**Adjusting biaxial strain in the (001) plane to reach a target minimum direct gap in InAlN2 (I-42d)**

The aim is to find the biaxial strain in the (001) plane at which the minimum direct gap of InAlN2 (I-42d) reaches 1.25 eV, within 0.01 eV, using PBEsol+D3(BJ) calculations in GPAW 26.7.0. The available settings are 0, +1.2, +2.4 and +3.6 %, and runs at settings in between are not possible.

At 0 %, the first result is 1.44 eV. Starting from an end setting gave a result that is too high. The search therefore proceeds in the one direction left open, to +1.2 %, where the result is 1.34 eV.

Next, +2.4 % is chosen as the setting nearest to +2.3 %, where a straight line through the last two runs meets the target. It gives 1.26 eV. That is close enough to 1.25 eV, and the search stops after three runs.